We are looking for a formation energy of -0.69 eV/atom, within 0.04 eV/atom, among 11 crystals that contain iridium. The formation energy is calculated for one crystal at a time, with SevenNet-l3i5 in SevenNet 0.13.0.

For each candidate, the mean nearest-neighbour distance is known from earlier calculations and is shown in the table.

```
candidate,structure,mean nearest-neighbour distance (Å)
PtIrSiGe,Pm,2.4579
MnCoIr,Imma,2.5334
TiIrSi4,Amm2,2.4475
Ni2PdIrSi4,Pm,2.3473
Cu2Ir2W3Mo,Pm,2.6906
Ga2Ir,P4/mmm,2.5901
KLaIrO4,I4mm,2.1385
Ir2Si3,P-3m1,2.4405
CoNiCuIr,P3m1,2.4752
Al4NiPt2Ir,Pmm2,2.5617
LuYIr6B4,P6/mmm,2.3739
```

For crystals that contain iridium, earlier results show the mean nearest-neighbour distance and the formation energy mostly rising together, so a larger mean nearest-neighbour distance suggests a higher formation energy. That guides our choice.

We start with Ir2Si3, which gives -0.49 eV/atom. Since the result exceeds the target, the next candidate has a smaller mean nearest-neighbour distance. This is LuYIr6B4 (2.3739 Å), which gives -0.68 eV/atom. This crystal fits the target, and the search is done.